This search looks for the biaxial strain in the (001) plane that gives SiGe5N8 (I-4) a volume per atom of 10.991 Å³, within 0.020 Å³. All runs use PET-OMAD-S in UPET. The available settings are -2, -1, 0, +1 and +2 %. No others can be run.

The first run is at -2 %. It gives 10.811 Å³. Current value: too low. Since stretching a crystal usually gives it more volume, the search moves toward 0 %. The run at 0 % gives 10.995 Å³. The value is within the tolerance. The target was 10.991 Å³. Runs made: two runs. Interpolation between the runs puts exactly 10.991 Å³ at about -0.04 %.